We are looking among 12 sulfur-doped crystals for one with a change in volume per atom of 0.8 %, to within 0.2 %. Each candidate is calculated separately with PBEsol in the unnamed code.

Earlier calculations give the distance to the site's neighbours for each candidate, as listed below.

| candidate | crystal structure | defect | mean distance to neighbours (Å) |
|---|---|---|---|
| IrO2 | P4_2/mnm | S-doped, cell of 24 atoms | 2.1145 |
| TiSi2Ge3N8 | Pm | S-doped, cell of 42 atoms | 2.2149 |
| In7Sb2As5 | C2/m | S-doped, cell of 28 atoms | 2.8141 |
| CdGeP2 | I-42d | S-doped, cell of 32 atoms | 2.5208 |
| InCuO2 | R-3m | S-doped, cell of 28 atoms | 2.0125 |
| CaTa4O11 | P6_322 | S-doped, cell of 32 atoms | 2.4378 |
| LaVO4 | P2_1/c | S-doped, cell of 24 atoms | 2.0995 |
| LaFeO3 | Pnma | S-doped, cell of 40 atoms | 2.1600 |
| CdTe | wurtzite | S-doped, cell of 36 atoms | 2.5714 |
| Al4Bi2O9 | Pbam | S-doped, cell of 30 atoms | 2.3229 |
| Si2Ge3SnN8 | Pm | S-doped, cell of 28 atoms | 2.2864 |
| ThSeO | P4/nmm | S-doped, cell of 24 atoms | 3.2042 |

A useful guide for sulfur-doped crystals: in earlier results, a larger distance to the site's neighbours mostly came with a smaller change in volume per atom. We choose candidates with this in mind.

First up is S-doped TiSi2Ge3N8, with a result of 2.8 %.

The result is above the target. We move to a larger distance to the site's neighbours and pick S-doped CdGeP2 (2.5208 Å), which gives 0.7 %.

That is within the tolerance, so this is the crystal we were looking for.